We want to find the pressure at which WMoSe6 (Pmma) has a volume per atom of 31.51 Å³, to within 0.10 Å³. The calculations use PBE+D3(BJ) in VASP 6.6.1. Keep in mind that the runs are limited to 0, 0.5, 1 and 2 GPa.

At 2 GPa, the first result is 30.05 Å³.

The current value is too low. From physics, pressure lowers the volume per atom, so the search moves on to 1 GPa. The result is 30.96 Å³.

Going by a straight line through the two latest runs, the target sits at about 0.40 GPa. We run at 0.5 GPa and obtain 31.46 Å³.

That is within the tolerance, so the search ends here after three runs.

Putting it all together, the runs appear below in the sequence they were carried out.

```
pressure (GPa),volume per atom (Å³)
2,30.05
1,30.96
0.5,31.46
```